Finding the shear strain between [0001] and [1-100] that gives BN (P6_3/mmc) a target minimum direct gap

Which shear strain between [0001] and [1-100] gives BN (P6_3/mmc) a minimum direct gap of 4.269 eV, within 0.009 eV? We address this with LDA calculations in FLEUR. Before computing these properties, we relaxed each structure with r2SCAN+rVV10. Calculations are available only at 0, +1.5, +3 and +4.5 %.

At +1.5 %, the first calculation yields 4.428 eV. This value is too high. One run does not show the direction, so we try +3 %. It gives 4.354 eV. A linear estimate places the target near +4.7 %. The closest available setting is +4.5 %. The run gives 4.274 eV. The search is complete after three runs, as this result lies within the tolerance.

A complete list of runs, in order of execution, follows.

<table>
<tr><th>strain (%)</th><th>minimum direct gap (eV)</th></tr>
<tr><td>1.5</td><td>4.428</td></tr>
<tr><td>3</td><td>4.354</td></tr>
<tr><td>4.5</td><td>4.274</td></tr>
</table>